The isotropic strain at which Pt (fcc) reaches a target pressure

We determine the isotropic strain at which Pt (fcc) has a pressure of -4 GPa. The tolerance is 1 GPa. Calculations use r2SCAN as implemented in the unnamed plane-wave code. Calculations are available only at +0.5, +1, +1.5, +2, +2.5 and +3 %.

The first run, at +3 %, gives -19 GPa. The result to date is too low. The next step follows from the fact that compressing the lattice raises the pressure. Setting +2.5 % gives -16 GPa.

A linear estimate from the last two runs points to about +0.50 %. We run the closest available setting, +0.5 %. This yields -4 GPa. The search is complete after three runs, as this result lies within the tolerance.